Which of the crystals that contain titanium has the wanted density

Which of 8 crystals that contain titanium has a density of 4.55 g/cm³, within 0.06 g/cm³? To find out, we calculate the density with MACE-MPA-0+D3(BJ) in MACE 0.3.16 for one candidate after another.

The following table lists the known mean atomic mass of each candidate.

```
candidate,structure,mean atomic mass (u)
BaTiSO2,P4/mmm,50
SrCaTi2O6,Cmmm,32
Ba3Ti2O7,Fmm2,52
ZrHfTi2O8,Cm,41
Ba3HfTi2O9,Amm2,55
ZrHfTiSiSe8,I-4,81
SrY2TiO6,R32,41
HfTiBr2N2,Pmm2,69
```

We rely on a trend seen in earlier results for crystals that contain titanium. Those with a higher mean atomic mass mostly have a higher density.

We start with HfTiBr2N2. Its density is 5.93 g/cm³.

The result lies above the target, so the search moves to a lower mean atomic mass. ZrHfTi2O8, at 41 u, gives 5.27 g/cm³.

The value is too high, which points to a lower mean atomic mass. The next choice, SrCaTi2O6 at 32 u, yields 4.55 g/cm³.

This crystal meets the target of 4.55 g/cm³, and the search stops after three runs.